This section describes a search among 8 crystals of space group I-4 that contain phosphorus for a Debye temperature of 320.8 K, within a tolerance of 10.0 K. Each candidate was calculated in turn with LDA as implemented in CP2K. Earlier calculations give the mean nearest-neighbour distance of every candidate. These values are collected in the table below.

| candidate | mean nearest-neighbour distance (Å) |
|---|---|
| Ga4SbAsP2 | 2.390 |
| Zn2GaPN4 | 1.775 |
| Ga4Sb2AsP | 2.435 |
| Zn2SiGeP4 | 2.271 |
| Zn2GePbP4 | 2.355 |
| BPS4 | 1.938 |
| BPO4 | 1.470 |
| In4Sb2AsP | 2.620 |

Earlier results for crystals of space group I-4 that contain phosphorus show that those with a larger mean nearest-neighbour distance mostly have a lower Debye temperature. We use this to guide the choice of candidates.

1. A first calculation for BPO4 gives 699.6 K.
2. The value lies above the target. A crystal with a larger mean nearest-neighbour distance is therefore next: Zn2GePbP4, whose mean nearest-neighbour distance is 2.355 Å. It gives 354.4 K.
3. The linear estimate based on the last two results is a mean nearest-neighbour distance of about 2.441 Å. We therefore calculated Ga4Sb2AsP, whose mean nearest-neighbour distance of 2.435 Å is the closest among those left, and obtained 317.7 K.

This meets the target: Ga4Sb2AsP gives 317.7 K. In total, three runs were made.